## A target bulk modulus among crystals that contain antimony

I look for a bulk modulus of 71.76 GPa, within 2.00 GPa, among 9 crystals that contain antimony. The calculations are done with MACE-MPA-0 in MACE, one crystal at a time. For each candidate the mean nearest-neighbour distance is already available from earlier calculations. I list them here.

```
candidate            mean nearest-neighbour distance (Å)
Al4SbAs3 (Cm)                                     2.4978
In3SbAs2 (Cmc2_1)                                 2.7140
NiAuSnSb (P3m1)                                   2.6748
BaSrSb4O12 (P2/m)                                 2.0895
Ga3BiSbP (Cm)                                     2.4986
In6Sb5N (P31m)                                    2.5755
Sr6Li2SbAsO12 (R-3)                               2.1192
InSb (zinc blende)                                2.8628
In4SbP3 (I-42m)                                   2.6190
```

I rely on a pattern seen earlier for crystals that contain antimony: those with a larger mean nearest-neighbour distance mostly show a lower bulk modulus. Starting with In3SbAs2, I get 46.03 GPa. The result is too low. The next candidate should have a smaller mean nearest-neighbour distance, so I take Ga3BiSbP, with 2.4986 Å, and obtain 51.26 GPa. Since the value lies below the target, I choose a crystal with a smaller mean nearest-neighbour distance. This is Sr6Li2SbAsO12 (2.1192 Å), which gives 93.53 GPa. The result is too high. The next candidate should have a larger mean nearest-neighbour distance, so I take Al4SbAs3, with 2.4978 Å, and obtain 71.28 GPa. That meets the target 71.76 GPa within the tolerance, so the search ends with this crystal.